## Target change in volume per atom for FeCo9 (P-6m2): search over pressure

At which pressure does the change in volume per atom of FeCo9 (P-6m2) reach −0.8 %, within 0.1 %? We answer this with MACE-MPA-0 calculations in MACE. Calculations can be done at 1.5, 3, 4.5 and 6 GPa only, which sets the resolution of the answer.

A first run at 3 GPa yields −1.6 %. The result falls short of the target. To find the direction, we run at 1.5 GPa and obtain −0.8 %. This is within the tolerance, so the search stops here.